The target is a density of states near the Fermi level of 1.038 states/eV per atom, within 0.030 states/eV per atom. The candidates are 16 crystals that contain molybdenum. One candidate at a time is calculated with PBEsol in the unnamed plane-wave code. Earlier calculations provide the volume per atom for all candidates. The table gives them.

| candidate | structure | volume per atom (Å³) |
|---|---|---|
| NaMoSO | R3m | 13.37 |
| LaVMo2 | P2/m | 19.05 |
| Ir9Mo | P-6m2 | 14.19 |
| RuMo3CN3 | P3m1 | 9.91 |
| TiMoSiC | P6_3mc | 12.47 |
| WMoGe4 | P4/mmm | 14.87 |
| HfMoCN | P3m1 | 10.95 |
| NbMo | R-3m | 16.77 |
| Zr3Mo2 | R-3m | 18.97 |
| Ti2Mo | P-3m1 | 15.74 |
| ScVMo2 | P2/m | 15.66 |
| NbMoSi4 | P4/mmm | 13.84 |
| TiAl2Mo | I4/mmm | 15.18 |
| TiNbRhMo | F-43m | 15.32 |
| YNbMo2 | P2/m | 18.38 |
| Ta3Mo2 | I4/mmm | 16.57 |

Among crystals that contain molybdenum, a larger volume per atom mostly goes with a higher density of states near the Fermi level. This rule comes from earlier results. It is used to pick the next candidate.

Candidate one is RuMo3CN3. The calculated value is 0.629 states/eV per atom. The value is too low. The search moves to a larger volume per atom. For NaMoSO, with 13.37 Å³, the result is 0.397 states/eV per atom. The calculation for NaMoSO did not bring the target closer. Clearly the volume per atom does not decide alone. The search continues. A result that is too low calls for a larger volume per atom. The candidate YNbMo2 has 18.38 Å³. It yields 1.000 states/eV per atom. The last two results, joined by a straight line, suggest a volume per atom of about 18.70 Å³. Among those left, Zr3Mo2 (18.97 Å³) is closest, and it gives 1.026 states/eV per atom. This result meets the target of 1.038 states/eV per atom. The search ends with this crystal.